We determine, through calculations with PBEsol in GPAW 26.7.0, the pressure at which the density of AlBiAsP (Pmm2) equals 5.413 g/cm³ within 0.009 g/cm³. Runs were possible at 0, 0.5, 1 and 2 GPa and at no other settings, which limits the question to these points.

The search opens with a run at 0 GPa, which gives 5.233 g/cm³. The value so far was too low. Because pressure raises the density, the next run used 0.5 GPa, which gave 5.278 g/cm³. Drawing a straight line through the last two results places the target near 2.00 GPa. The run at 2 GPa, the nearest possible setting, gives 5.410 g/cm³. This meets the target of 5.413 g/cm³ within the tolerance, and the search stops.